The search described below seeks the share of S replaced by Te at which MgCdS2 (Cm) has a formation energy of −1.0227 eV/atom, within 0.0200 eV/atom, with every run done with PBEsol in the unnamed plane-wave code. Runs are available at 0, 25, 50, 75 and 100 % and at no other settings, which means the setting in question can only be one of these.

Starting at 25 %, the calculation gives −0.8954 eV/atom. Since the value is too high and one run cannot indicate the direction, a second calculation is carried out at 50 %, with a result of −0.8094 eV/atom. The change took the value further from the target, so the next setting, 0 %, lies on the other side. It gives −1.0327 eV/atom. The result is within the tolerance of the target, which concludes the search.